We search for the pressure that brings the volume per atom of In6Te7 (P2_1/m) to 26.7 Å³ ± 0.2 Å³, using PBEsol in VASP 6.6.1. Runs are restricted to 0, 2, 4 and 6 GPa, with no intermediate settings possible.

Starting from 0 GPa gives 30.2 Å³. The value so far is too high. Since pressure lowers the volume per atom, the next run uses 2 GPa, which gives 28.5 Å³. A straight line through the last two runs reaches the target at about 4.1 GPa. The nearest available setting is 4 GPa, which gives 27.5 Å³. A linear estimate from the last two points gives about 5.6 GPa. The closest setting available, 6 GPa, gives 26.6 Å³. With the result this close to 26.7 Å³, within the tolerance, no further runs are needed. The search took four runs.